For WMoSe4 (single layer), the biaxial strain in its plane is changed until the ionisation energy comes to 5.39 eV, within 0.01 eV. Method: r2SCAN. Program: GPAW. The calculations use structures relaxed beforehand with PBE. Runs are available only at -1.6, -0.8, 0, +0.8 and +1.6 %.

Run 1 at −1.6 % gives 5.36 eV.

First run: extreme setting, value too low. Remaining settings lie on one side. Run at −0.8 % gives 5.39 eV.

The run at −0.8 % gives 5.39 eV, which meets the target. Total: two runs.